A target bulk modulus among crystals that contain magnesium

This record follows a search through 11 crystals that contain magnesium for a bulk modulus of 57.3 GPa, within 5.0 GPa. Each candidate is calculated in turn with r2SCAN, using the unnamed plane-wave code. The formation energy of each candidate is known from earlier calculations and is listed below.

| candidate | formation energy (eV/atom) |
|---|---|
| Mg2Bi3SbO12 (Cmm2) | -1.52 |
| Mg2ZnCdO4 (Pm) | -2.11 |
| MgCd3Se2S2 (Cmm2) | -0.98 |
| MgTe (zinc blende) | -1.06 |
| Li4Mg3Hg (Im-3m) | -0.14 |
| MgCdO2 (P3m1) | -1.97 |
| MgZn2Se3 (P3m1) | -1.04 |
| MgCo2O4 (Pmmn) | -1.77 |
| Li4Mg3Bi (Im-3m) | -0.21 |
| NaMgF3 (cubic perovskite) | -3.46 |
| MgBi2O6 (P4_2/mnm) | -1.39 |

For crystals that contain magnesium, earlier results suggest that a higher formation energy usually comes with a lower bulk modulus, and the search follows this. The search begins with MgBi2O6, and the result is 141.3 GPa. The value is too high, which points to a higher formation energy. The next choice, Li4Mg3Hg at -0.14 eV/atom, yields 29.6 GPa. A straight line through the two latest results meets the target at a formation energy of about -0.45 eV/atom, so the next candidate is Li4Mg3Bi, at -0.21 eV/atom. It yields 29.5 GPa. The result for Li4Mg3Bi moved away from the target, against the rule of thumb, so the formation energy is not all that counts. The search continues. Since the value falls short of the target, MgCd3Se2S2 was taken next because of its lower formation energy of -0.98 eV/atom. The result is 55.3 GPa. The search therefore ends with this crystal.